## A target effective electron mass among crystals that contain zinc

The goal is to find, among 12 crystals that contain zinc, one with an effective electron mass of 0.144 mₑ to within 0.010 mₑ. We compute the effective electron mass candidate by candidate, using HSE06 in VASP. Earlier calculations have the band gap for all the candidates, listed below.

```
candidate,structure,band gap (eV)
ZnAlNO,Pmc2_1,3.4
ZnGeSb2,I-42d,0.5
ZnInAsSe,R3m,1.0
ZnBeTe2,Pmc2_1,2.4
CsZnAs,P-6m2,1.1
ZnCd3Te3S,Amm2,0.9
ZnSnAs2,I-42d,0.7
ZnTe,zinc blende,2.2
Zn2Ge2SbP3,C2,1.4
Zn2AlAgS4,I-42m,3.1
ZnSiP2,I-42d,2.0
ZnSiSbP,I2_12_12_1,1.1
```

Because earlier results for crystals that contain zinc show a larger band gap mostly paired with a larger effective electron mass, the band gap guides which candidate to try.

1. Our first calculation is for ZnGeSb2, which comes to 0.029 mₑ.
2. The result lies below the target. The next candidate therefore has a larger band gap, namely Zn2Ge2SbP3 at 1.4 eV, and gives 0.148 mₑ.

So this is the crystal we were looking for.